The aim was a volume per atom of 13.144 Å³ for RhRu5 (P-3m1), within 0.050 Å³, by varying the biaxial strain in the (0001) plane. Calculations used AM05 in SIESTA. Only -2.4, -1.2, 0, +1.2 and +2.4 % are available as settings for the runs.

The run at 0 % gives 13.394 Å³.

It is known that stretching a crystal usually gives it more volume. The result so far was too high, so the next setting was -1.2 %. This gave 13.165 Å³.

The target was 13.144 Å³, and this result is within the tolerance. The search ended after two runs.